Target: mean nearest-neighbour distance of ZnSe (wurtzite) equal to 2.4111 Å, tolerance 0.0020 Å. Variable: thickness of a film with (10-10) faces. Method: r2SCAN. Program: VASP 6.6.1. Runs are available only at the following settings: 3.5, 6.9, 10.4 and 13.8 Å.

Run 1, at 10.4 Å: 2.3982 Å. This is below the target. One run does not show in which direction to move, so a second run is made at 3.5 Å. It gives 2.3710 Å.

Since the last step increased the deviation, the search moves to 13.8 Å, on the other side. It gives 2.4104 Å. This value lies within the tolerance around the target of 2.4111 Å, so the search stops here.